Among 12 crystals that contain gallium, one with a Young's modulus of 141.2 GPa, within 10.0 GPa, was sought by calculating candidates in sequence with UPET and PET-OMat-S.

For each candidate, the volume per atom was already available from earlier calculations. These values are as follows.

```
candidate    structure  volume per atom (Å³)
GaB2PN2           P3m1                 9.868
Mn2AlGa           Pmmm                13.279
GaIn3Bi2Sb2         Cm                36.659
GaB4P5              Cm                13.248
Sc4AlGaN6         Cmmm                10.874
GaAgSe2          I-42d                25.794
HfMn6Ga6        P6/mmm                14.191
GaIn7Sb7P           Cm                34.239
GaB2PN2          I-4m2                 9.740
GaInAg2Te4        Ama2                33.725
Ga5SbAs2P2       I-4m2                23.733
Ga2BAsP2         I-4m2                18.289
```

Earlier results for crystals that contain gallium show that those with a larger volume per atom mostly have a lower Young's modulus, and I used this to guide the choice.

A first calculation for GaIn7Sb7P gave 52.5 GPa. The value was too low. GaAgSe2 has a smaller volume per atom (25.794 Å³) and gave 48.8 GPa. With GaAgSe2, the value moved away from the target instead of toward it, so the volume per atom cannot be the only factor. To bring the value up, I chose Ga2BAsP2, whose volume per atom is smaller at 18.289 Å³. Its result was 135.8 GPa. This crystal is the one that was sought, and the search ended after three runs.